We want the pressure at which KBr (rock salt) has a volume per atom of 28.5 Å³, to within 0.3 Å³. The runs below use r2SCAN+D3(BJ) in GPAW 26.7.0. For this question, the choice is limited to 0, 1.5, 3 and 6 GPa, since those are the only settings at which runs are possible.

Run 1 is at 0 GPa and yields 34.9 Å³. At this point the result is too high. It is known that pressure lowers the volume per atom. Following that, the next run uses 3 GPa, and the value there is 30.8 Å³. A straight line through the last two runs reaches the target at about 4.7 GPa. The nearest available setting is 6 GPa, which gives 28.4 Å³. This is acceptably close to the target of 28.5 Å³, so the search is complete.